## Finding the right biaxial strain in the (001) plane for the volume per atom of TiSiO4 (P2)

Our aim was to tune the biaxial strain in the (001) plane until the volume per atom of TiSiO4 (P2) came within 0.050 Å³ of 16.816 Å³. All runs were done in MACE with MACE-MPA-0. Only the settings 0, +1.2, +2.4 and +3.6 % were possible for the runs.

At 0 %, the result is 16.133 Å³.

Our current value is too low. From physics we expect that stretching a crystal usually gives it more volume. Following that, we chose +1.2 %, and it gave 16.465 Å³.

Following a straight line through the two latest points, the target should be at roughly +2.5 %. At +2.4 %, the closest setting available, we get 16.808 Å³.

That is within the tolerance, so the search stops here.